### Worked solution: a target ionisation energy among films that contain sulfur

I want to find, among 11 films that contain sulfur, one with an ionisation energy of 6.8 eV within 0.1 eV. Each candidate is calculated separately with PBEsol in GPAW.

Earlier calculations give the mean nearest-neighbour distance of each candidate, as listed below.

| candidate | crystal structure | film | mean nearest-neighbour distance (Å) |
|---|---|---|---|
| AlTlSeS(11-20) | R3m | 5.5 Å | 2.4811 |
| TiCu4S4(001) | I-42m | 15.7 Å | 2.2832 |
| CdHgTeS(11-20) | P3m1 | 4.4 Å | 2.5248 |
| SiS2(110) | I-42d | 13.3 Å | 2.1039 |
| GaInS2(100) | Pmn2_1 | 5.7 Å | 2.3503 |
| Al2S3(10-11) | R-3c | 7.5 Å | 2.3460 |
| Na4ZnCdS4(001) | I222 | 10.9 Å | 2.5469 |
| ZnHgS2(11-20) | R3m | 5.9 Å | 2.3225 |
| ZnSiCS(11-20) | R3m | 6.6 Å | 1.9508 |
| BaPbS2(11-20) | R-3m | 4.3 Å | 2.7300 |
| Li2LuBiS4(010) | C2/m | 3.8 Å | 2.4233 |

I choose using a trend from earlier results for films that contain sulfur: where the mean nearest-neighbour distance is larger, the ionisation energy is mostly lower.

The first candidate is AlTlSeS(11-20). Its ionisation energy is 5.4 eV. Too low. I move to a smaller mean nearest-neighbour distance and choose SiS2(110) (2.1039 Å), which gives 6.7 eV. With this I have found the crystal for the target of 6.8 eV after two runs.